## Al2Ga3BN6 (Cm): matching a target band gap through the pressure

We searched for the pressure at which Al2Ga3BN6 (Cm) had a band gap of 3.02 eV, allowing a deviation of 0.01 eV. All runs used PBEsol in VASP. We could only run calculations at 0, 2, 4 and 6 GPa, so we limited the search to these settings.

Our first run was at 6 GPa. It gave 3.15 eV. We had started at one end of the range, and the result there was already too high. Because no setting lay further out on that side, the search could only continue in the other direction. The next run used 4 GPa and returned 3.09 eV. A linear estimate from the last two runs put the target near 1.7 GPa. We used 2 GPa, the closest setting we could take, and obtained 3.03 eV. Since this was close enough to the target of 3.02 eV, no further runs were needed.